### Search for a target density among crystals of space group I-4m2

The question is which of 11 crystals of space group I-4m2 has a density of 4.3 g/cm³, within 0.2 g/cm³. The density is calculated for one candidate at a time with PBE in GPAW 26.7.0.

The table below gives the known mean atomic mass of every candidate.

\begin{tabular}{lr}
\hline
candidate & mean atomic mass (u) \\
\hline
Y2AsPO8 & 34 \\
YGeSbS4 & 59 \\
Sr2InCdBi4 & 155 \\
CaMgHN & 20 \\
ZrZnAgC2 & 58 \\
YScP2O8 & 27 \\
KAlF4 & 24 \\
Zn2CdSe2S & 72 \\
NbAl2Ga & 54 \\
Al3As2P & 44 \\
Ge3SnPb2 & 125 \\
\hline
\end{tabular}

Among crystals of space group I-4m2, earlier results indicate that a higher mean atomic mass mostly goes with a higher density. The search uses this as a guide.

The first crystal taken up is Al3As2P, and its density is found to be 3.2 g/cm³. This is below the target, so a crystal with a higher mean atomic mass is taken next. The choice is Zn2CdSe2S, whose mean atomic mass is 72 u, and it gives 5.0 g/cm³. From the last two results, a straight line gives a mean atomic mass of about 61 u as the estimate for the target. The candidate closest to it among those remaining is YGeSbS4 (59 u), for which the calculation gives 4.2 g/cm³. The crystal thus meets the target of 4.3 g/cm³, and the search concludes.